On finding a specified electronic permittivity among crystals of three elements

Among 14 crystals of three elements, we seek a crystal whose electronic permittivity equals 5.5 to within 0.1. Candidates are calculated one after the other with r2SCAN, using the unnamed plane-wave code.

The following table lists the candidates together with their minimum direct gap, taken from earlier calculations.

```
candidate                  minimum direct gap (eV)
Ca2ZnN2 (I4/mmm)                             1.364
Sr3CaO4 (Pm-3m)                              3.823
Zn3CdS4 (P-43m)                              2.297
NbAlO4 (Pbcn)                                3.311
Hf3TiO8 (Immm)                               3.039
MgP2O6 (C2/m)                                6.128
RbZnF3 (cubic perovskite)                    6.220
TiSiO4 (Cmmm)                                1.494
TiPtSn (half-Heusler)                        1.669
ZrSiO4 (P2_1/c)                              3.259
BaZrO3 (cubic perovskite)                    3.959
Ba2HfS4 (I4/mmm)                             1.327
TiZnO3 (R-3)                                 3.506
LiSbO3 (R-3)                                 4.014
```

For crystals of three elements, previous calculations indicate that the electronic permittivity is mostly lower where the minimum direct gap is larger. The candidates are selected on this basis.

For TiZnO3, the first candidate, the calculation gives 5.3. Since the value is too low, the search moves to a smaller minimum direct gap and takes NbAlO4 (3.311 eV), which yields 5.0. Against the expected tendency, NbAlO4 lies further from the target than the previous candidate. The minimum direct gap is thus not the only factor, and the search goes on. Since the value is too low, the search moves to a smaller minimum direct gap and takes Hf3TiO8 (3.039 eV), which yields 5.0. This is too low, so a crystal with a smaller minimum direct gap is taken next: Zn3CdS4, with a minimum direct gap of 2.297 eV. It gives 5.5. The crystal thus meets the target of 5.5, and no further candidate is examined.